# Screening films with (100) faces that contain sulfur by electron affinity

Which of these 8 films with (100) faces that contain sulfur has an electron affinity of 3.79 eV, to within 0.05 eV? We find out by calculating candidates one after another with WC in GPAW. All structures used here come from an earlier relaxation with r2SCAN.

For each candidate, the band gap from earlier calculations is listed below.

```
candidate       crystal structure    film  band gap (eV)
Ag2S3(100)                   Fdd2  15.0 Å            0.9
Zn4TeSe2S(100)              I-42m  14.2 Å            0.7
Pb4Te3S(100)                 C2/m  21.8 Å            0.7
Cd3TeSeS(100)                Imm2   4.4 Å            1.6
ZnCd2SeS2(100)              I-4m2   8.1 Å            1.5
PbSbS2Br(100)                C2/m   6.8 Å            0.2
CdPb2S3(100)                 Immm   4.0 Å            1.9
Pb2SeS(100)                P4/nmm   4.3 Å            1.6
```

Earlier work on films with (100) faces that contain sulfur gives a useful rule of thumb: larger band gap, mostly smaller electron affinity. That is what steers the next pick. The first candidate is CdPb2S3(100), and its electron affinity comes out at 2.96 eV. Below target, so on to Ag2S3(100), where the band gap is smaller (0.9 eV). It gives 4.39 eV. From the last two runs, a linear estimate suggests a band gap near 1.3 eV. ZnCd2SeS2(100) is closest among the rest at 1.5 eV, and it comes out at 4.27 eV. Since the value is too high, we try Cd3TeSeS(100), which has a larger band gap of 1.6 eV. Result: 3.78 eV. This crystal fits the requirement, which wraps up the search after four runs.